For HfTiN2 (P4/mmm), we vary the strain along [110] under uniaxial stress until the Fermi velocity matches 7.580 ×10⁵ m/s within 0.006 ×10⁵ m/s. All runs use PBEsol in VASP 6.6.1. The available settings are limited to -1.6, -0.8, 0, +0.8 and +1.6 %.

We start at 0 % and obtain 7.679 ×10⁵ m/s. Since one run alone does not reveal the direction and the value is too high, we try -1.6 % next and obtain 7.692 ×10⁵ m/s. The change goes the wrong way, so the next run uses +0.8 %, on the other side, and gives 7.645 ×10⁵ m/s. The value moves toward the target but does not reach it. We go further, to +1.6 %, and obtain 7.581 ×10⁵ m/s. This satisfies the tolerance, and the search concludes.

All runs from the procedure above appear in the following table in the order we carried them out.

| strain (%) | mean Fermi velocity (×10⁵ m/s) |
|---|---|
| 0 | 7.679 |
| -1.6 | 7.692 |
| 0.8 | 7.645 |
| 1.6 | 7.581 |